Using PBEsol in GPAW 26.7.0 with local orbitals, we calculate the minimum direct gap of GaCuO2 (P6_3/mmc) at several values of the thickness of a film with (10-10) faces until it reaches 1.344 eV, within 0.010 eV. The geometries were taken from an earlier relaxation with LDA, a method different from the one used here. Calculations are available only at 5.1, 7.6, 10.2 and 12.7 Å, so the answer has to be chosen from among these settings.

The first run, at 5.1 Å, gives 1.506 eV.

We started at one end of the available settings, and the value there is too high. Only the settings on the opposite side can help, so the next run uses 7.6 Å and yields 1.347 eV. That is close enough to the target, and the search is complete after two runs.